The target is a maximum zone-centre phonon frequency without LO shift of 200.66 cm⁻¹, within 5.00 cm⁻¹. There are 9 crystals that contain selenium to choose from. Each is calculated in turn with rVV10 in the unnamed code.

We start from known values of the mean nearest-neighbour distance. Earlier calculations give them for all candidates, as listed below.

| candidate | mean nearest-neighbour distance (Å) |
|---|---|
| WMoSe6 (Amm2) | 2.420 |
| ZrTiSe2S2 (P3m1) | 2.564 |
| Sn4Te2SeS (Pm) | 2.812 |
| Ga4Te3Se (Pm) | 2.572 |
| InSe (P-6m2) | 2.701 |
| HfTi2Se6 (P-31m) | 2.610 |
| Ga2TeSe (P-6m2) | 2.552 |
| Sn3TeSe5 (R3) | 2.806 |
| SnBiSbSe4 (R3m) | 2.946 |

Earlier results for crystals that contain selenium show a trend. Those with a larger mean nearest-neighbour distance mostly have a lower maximum zone-centre phonon frequency without LO shift. We use this to guide the choice. For ZrTiSe2S2, the first candidate, the calculated maximum zone-centre phonon frequency without LO shift is 320.87 cm⁻¹. Since the value is too high, we move to a larger mean nearest-neighbour distance. The candidate is SnBiSbSe4 (2.946 Å), which gives 177.51 cm⁻¹. Since the value is too low, we move to a smaller mean nearest-neighbour distance. The candidate is Sn4Te2SeS (2.812 Å), which gives 238.88 cm⁻¹. The search ends without a match. From the results so far and the search rule, the wanted crystal should have a mean nearest-neighbour distance between 2.812 Å and 2.946 Å. No untried candidate lies in that range. The closest result was that of SnBiSbSe4, at 177.51 cm⁻¹.